Search for a target net spin moment per atom among crystals that contain tin

The search seeks, among 12 crystals that contain tin, one with a net spin moment per atom of 0.222 μB to within 0.006 μB, calculating each candidate in turn with r2SCAN+rVV10 in VASP. Before these calculations, the structures were relaxed with PBE+D3(BJ). Earlier calculations provide the density of states near the Fermi level for every candidate, as shown below.

```
candidate,DOS within 0.2 eV of the Fermi level (states/eV per atom)
VSn2S6 (C2/m),0.190
VSnSe2S2 (P3m1),0.358
VSnSe4 (P2/m),0.546
VSnTe4 (P-3m1),0.589
VSnSe4 (P-3m1),0.440
CuSn3O4 (P4mm),0.099
VSnTe4 (P3m1),0.636
VSn2Se3S3 (Cm),0.272
VSnSe4 (P3m1),0.431
VSnSe3S (P3m1),0.359
VSn2Se6 (P-3m1),0.334
VSnSe4 (C2/m),0.548
```

In earlier results for crystals that contain tin, those with a higher density of states near the Fermi level mostly showed a larger net spin moment per atom. Candidates are chosen with this in mind. For VSnSe4 (C2/m), the first candidate, the net spin moment per atom comes out as 0.190 μB. Since the value is too low, VSnTe4 (P3m1) follows, with its higher density of states near the Fermi level of 0.636 states/eV per atom. The result is 0.268 μB. From the last two results, a linear estimate gives a density of states near the Fermi level of about 0.584 states/eV per atom. The closest candidate left is VSnTe4 (P-3m1) (0.589 states/eV per atom), which gives 0.265 μB. No untried candidate has a density of states near the Fermi level between 0.548 states/eV per atom and 0.589 states/eV per atom, the interval in which the sought crystal is expected to lie according to the results so far and the rule guiding the search. The search therefore closed with VSnSe4 (C2/m) as the closest case, at 0.190 μB.